Finding the thickness of a film with (11-20) faces that gives CuPt (WC type) the wanted mean nearest-neighbour distance

Using PET-MAD-S 1.6 in UPET, we look for the thickness of a film with (11-20) faces at which CuPt (WC type) has a mean nearest-neighbour distance of 2.534 Å, give or take 0.002 Å. The settings we can compute are limited to 4.1, 5.5, 6.8 and 8.2 Å.

The starting point is 6.8 Å, with a result of 2.545 Å. The result is too high, and with just one run the direction is unclear. We therefore try 5.5 Å, which gives 2.535 Å. With that, the result is within the tolerance and the search is done.